At what biaxial strain in the (0001) plane does ZrTiPb2O6 (R3m) reach a strain normal to the plane of 0.7 %, to within 0.1 %? Calculations with LDA in CP2K can settle this. The settings available are -1.6, -0.8, +0.8 and +1.6 %. No other values can be run.

The first run, at +0.8 %, gives −0.6 %. The value so far is too low. Since a crystal that is stretched in a plane usually gets thinner across it, the next setting to try is −1.6 %, and that gives 1.4 %. A straight line through the last two runs reaches the target at about −0.76 %. The nearest available setting is −0.8 %, which gives 0.7 %. That meets the target within the tolerance, and the search ends here.